### Finding the strain along [0001] under uniaxial stress that gives CuAg (R-3m) its wanted transverse strain

At which strain along [0001] under uniaxial stress does the transverse strain of CuAg (R-3m) reach -0.42 %, within 0.04 %? Calculations with MACE-MPA-0 in MACE answer this. Only the settings -1.5, -0.75, +0.75 and +1.5 % are available for a run, and the search stays within them.

Starting at -0.75 %, we find 0.22 %.

The current result is too high. Since a crystal that is stretched in one direction usually shrinks across it, the next run moves to +1.5 %, which gives -0.39 %.

The result falls within the tolerance, which completes the search.